We look for the pressure at which Ga2Fe3Co3C (P4mm) has a density of 8.348 g/cm³, within 0.010 g/cm³. All runs use PET-OMat-S in UPET. At present, runs can be done only at 0, 1.5, 3, 4.5 and 6 GPa.

The first run, at 0 GPa, gives 8.214 g/cm³.

So far the result is too low, and pressure raises the density. The search therefore moves to 3 GPa, giving 8.352 g/cm³.

This is within tolerance of the target, so the search ends.